## Finding the biaxial strain in the (001) plane at which AlB2N3 (I-4m2) has the desired longitudinal speed of sound

For AlB2N3 (I-4m2), the biaxial strain in the (001) plane is sought at which the longitudinal speed of sound equals 13.13 km/s to within 0.02 km/s. The calculations use PBEsol in Quantum ESPRESSO. Only the settings -1.6, -0.8, 0, +0.8 and +1.6 % are available for runs.

The first run, at 0 %, gives 13.17 km/s. The result exceeds the target. To find which way to go, a further run is made at +0.8 %, which gives 13.08 km/s. The settings 0 % and +0.8 % are adjacent, and the target, 13.13 km/s, falls between their results. Neither lies within the tolerance, so the search ends without a match. The nearest result is that of 0 %, 13.17 km/s. Linear interpolation places the target at about +0.36 %.